### Search for the pressure that gives Sc2BeP2S (P-6m2) a target mean nearest-neighbour distance

At which pressure does Sc2BeP2S (P-6m2) have a mean nearest-neighbour distance of 2.2986 Å? A deviation of up to 0.0020 Å is accepted. The search uses r2SCAN calculations run in GPAW 26.7.0. No runs can be made at settings other than 0, 1.5, 3 and 6 GPa.

The first setting is 0 GPa. It yields 2.3124 Å. The last result was too high. It follows from physics that pressure usually brings the atoms closer together. The search accordingly proceeds to 1.5 GPa. The run gives 2.2992 Å. The condition is fulfilled. No further runs are needed.